**Locating the biaxial strain in the (100) plane at which Ba2ZrTiO6 (P4/mmm) attains a given minimum direct gap**

At what biaxial strain in the (100) plane does the minimum direct gap of Ba2ZrTiO6 (P4/mmm) reach 2.169 eV, within 0.010 eV? We answer this with PBEsol calculations in Quantum ESPRESSO 7.5. Runs are limited to -1, 0, +1 and +2 %, and no intermediate settings are available.

The initial calculation at 0 % yields 2.357 eV. As the result is too high and the direction of change is not yet known, a second calculation follows at +1 %. It yields 2.267 eV. A straight line through the last two runs reaches the target at about +2.1 %. The nearest available setting is +2 %, which gives 2.171 eV. This lies within the tolerance, and the search is complete after three runs in total.